### Finding the pressure that gives LiPbN (P4_2/mmc) the wanted lattice parameter c

Which pressure gives LiPbN (P4_2/mmc) a lattice parameter c of 6.9521 Å, within 0.0080 Å? Calculations with PBE in the unnamed plane-wave code will tell us. Our options for the calculation are 0, 1.5, 3, 4.5 and 6 GPa. Any answer has to be one of these.

At 0 GPa, the first calculation comes out at 6.9752 Å. With the value too high, and given that pressure usually shortens the lattice parameters, the next setting to try is 1.5 GPa. It gives 6.9351 Å. Between 0 GPa and 1.5 GPa the result crosses 6.9521 Å, but those are neighbouring settings and neither lands within the tolerance. We stop here. The best we have is 1.5 GPa, giving 6.9351 Å, and a linear estimate puts the crossing at about 0.9 GPa.